The task is to find, among 14 crystals that contain silver, one with an elastic constant C11 of 130 GPa, to within 4 GPa. Each candidate needs its own SevenNet-l3i5+D3(BJ) calculation in SevenNet.

Earlier calculations give the formation energy for every candidate. We collect these values in the following table.

| candidate | structure | formation energy (eV/atom) |
|---|---|---|
| LaAgTeO | P3m1 | -1.5286 |
| LiTaNbAgO6 | R3 | -2.2085 |
| Zn2AlAgS4 | I-42m | -0.8407 |
| Zn2AlAgO4 | I-42m | -1.6297 |
| Li3AgF4 | R-3m | -2.5258 |
| Li3AgBr4 | R-3m | -1.4221 |
| AgSbO2 | P4mm | -0.7224 |
| LaAgSeO | P3m1 | -1.6753 |
| CuAgI2 | P3m1 | -0.3075 |
| AgBiO2 | P4mm | -0.6398 |
| AlAgS2 | I-42d | -0.8213 |
| YAgF4 | R-3m | -3.0821 |
| CdAg2GeSe4 | I-42m | -0.2434 |
| Li3AgCl4 | R-3m | -1.5891 |

Earlier results for crystals that contain silver show that a higher formation energy mostly goes with a lower elastic constant C11. We use this to choose the next candidate.

1. The search begins with Li3AgCl4. The calculation yields an elastic constant C11 of 57 GPa.
2. The result lies below the target. You move to a lower formation energy and pick Li3AgF4 (-2.5258 eV/atom), which yields 123 GPa.
3. Since the value falls short of the target, YAgF4 comes next, with a lower formation energy of -3.0821 eV/atom. It gives 129 GPa.

The value is close enough to 130 GPa, so this crystal is the answer.